Finding the share of Li replaced by Na at which Li2S (antifluorite) reaches a given entropy at 298 K

At which share of Li replaced by Na does the entropy at 298 K of Li2S (antifluorite) come to 19.61 J/(K·mol of atoms), to within 0.60 J/(K·mol of atoms)? We answer this question with PBEsol calculations in VASP. The search is restricted to the settings at which runs can be performed, namely 0, 25, 50, 87.5 and 100 %.

The calculation at 25 %, our starting point, gives 24.39 J/(K·mol of atoms). This value is too high. One run alone cannot show which way to go, so we next calculate at 87.5 %, with the result 30.93 J/(K·mol of atoms). Since the last step went the wrong way, we reverse direction and try 0 %. This gives 19.62 J/(K·mol of atoms). The result is within the tolerance, so the target of 19.61 J/(K·mol of atoms) is met and no further runs are needed.

The following table gathers the runs just described, arranged in the order in which they were performed.

```
share replaced (%)	entropy at 298 K (J/(K·mol of atoms))
25	24.39
87.5	30.93
0	19.62
```